This search goes through 9 crystals that contain magnesium to find a Young's modulus of 94.73 GPa within 6.00 GPa. The calculations use MACE-MPA-0 in MACE, one candidate at a time. The table below gives the volume per atom of each candidate. All values come from earlier calculations.

```
candidate          volume per atom (Å³)
MgHfAl2O6 (R3)                    9.994
CaMgSn2O6 (R3)                   12.677
MgZn3O4 (P4/mmm)                 10.073
LiMg2InS4 (I-42m)                23.228
Mg3AsP (Cmme)                    22.898
MgCoO2 (Ama2)                    12.722
Mg2GeO4 (I-42d)                  12.601
MgZn4S5 (Imm2)                   20.783
MgAl (WC type)                   19.714
```

Earlier results are available for crystals that contain magnesium. They show that the Young's modulus mostly falls as the volume per atom rises, so a larger volume per atom points to a lower Young's modulus. This guides the selection.

1. Candidate 1 is CaMgSn2O6. Its Young's modulus is 162.56 GPa.
2. The result is above the target. A larger volume per atom is chosen next: MgAl, with 19.714 Å³, which gives 52.53 GPa.
3. Since the value is too low, MgCoO2 is taken next for its smaller volume per atom of 12.722 Å³. The result is 102.64 GPa.

By the search rule and the results so far, the wanted crystal should have a volume per atom from 12.722 Å³ to 19.714 Å³. Among the untried candidates, none has a volume per atom in this range. The search therefore ends here. The closest result is 102.64 GPa, obtained for MgCoO2.